## SiPbP2 (P3m1): setting the mean nearest-neighbour distance by biaxial strain in the (0001) plane

Target: a mean nearest-neighbour distance of 2.347 Å for SiPbP2 (P3m1), within 0.001 Å. The setting varied is biaxial strain in the (0001) plane, and each run uses PBE+D3(BJ) in Quantum ESPRESSO 7.5. Calculations are restricted to -1.6, -0.8, 0, +0.8 and +1.6 %, with no values in between.

Starting at -0.8 % gives 2.342 Å.

Current value: too low. As stretching a crystal usually moves its atoms apart, the search turns to 0 %, which returns 2.347 Å.

This is within the tolerance, so the search ends.